Matching a required maximum zone-centre phonon frequency without LO shift among crystals of three elements

Goal: a maximum zone-centre phonon frequency without LO shift of 435.56 cm⁻¹, within 20.00 cm⁻¹, among 15 crystals of three elements. Candidates are run singly with MACE-MPA-0 in MACE 0.3.16.

The candidates, with their known mean atomic mass:

\begin{tabular}{lr}
\hline
candidate & mean atomic mass (u) \\
\hline
TaNbIr2 (P4/mmm) & 165 \\
Zr2HfS6 (Immm) & 61 \\
SnPb3O (Pm-3m) & 151 \\
AlNi2Au (F-43m) & 85 \\
SrAg4P2 (R-3m) & 83 \\
WMoN2 (P6\_3/mmc) & 77 \\
Zr2InB (P6\_3/mmc) & 77 \\
CoCu3Ag (Imm2) & 71 \\
TaVN2 (P-6m2) & 65 \\
LaAl2C (P6\_222) & 51 \\
La2InCu (P4/mmm) & 114 \\
Ti4SiGe (P-6m2) & 49 \\
LaNbO4 (P-4m2) & 49 \\
Ti6NO2 (P-31m) & 37 \\
AlB2Sb3 (Imm2) & 69 \\
\hline
\end{tabular}

For crystals of three elements, earlier results link a higher mean atomic mass to a lower maximum zone-centre phonon frequency without LO shift in most cases. This trend guides which candidate comes next.

First run: LaNbO4, giving 618.28 cm⁻¹. The result is above target. Next is SrAg4P2, with a higher mean atomic mass of 83 u, giving 209.45 cm⁻¹. Estimating linearly, the target corresponds to a mean atomic mass of about 64 u. TaVN2, at 65 u, is run next and gives 457.36 cm⁻¹. Linear estimate: mean atomic mass near 67 u. The nearest remaining candidate, AlB2Sb3 at 69 u, gives 438.28 cm⁻¹. The result lies within the tolerance, so the search stops at this crystal.